Which of 11 crystals that contain aluminium has an effective hole mass of 0.387 mₑ, within 0.060 mₑ? To answer this, r2SCAN calculations are run in VASP 6.6.1 on one candidate after another. Earlier calculations give the band gap for each candidate, as shown in the following table.

```
candidate,structure,band gap (eV)
Mg2AlGa3O8,R-3m,4.3
AlAgSnTe4,I-4,0.9
Al5Ga3P4N4,P1,0.7
Al4Sb2AsP,Pm,0.8
Y2AlN3,C2/m,1.1
Zr2Al2O7,C2/m,4.1
YAl2InN4,P2/m,2.0
LaAlO3,R-3c,4.4
AlGa3In2Sb2As4,C2,0.3
Al3In2B3N8,Pm,2.4
Li4AlGa3O8,P1,4.4
```

Earlier results suggest a useful rule for crystals that contain aluminium: where the band gap is larger, the effective hole mass is mostly larger as well. The search followed this rule in choosing candidates. The first calculation is made for Li4AlGa3O8 and gives 1.306 mₑ. This is too high, so a crystal with a smaller band gap is tried next: Al3In2B3N8, whose band gap is 2.4 eV. It gives 0.623 mₑ. A linear estimate from the two most recent results places the target near a band gap of 1.7 eV. Among the crystals left, YAl2InN4, with 2.0 eV, is closest and yields 0.601 mₑ. The value exceeds the target, and the search therefore moves to a smaller band gap. For Y2AlN3, with a band gap of 1.1 eV, the result is 0.377 mₑ. This value meets the target within the tolerance, so this crystal is the one being looked for.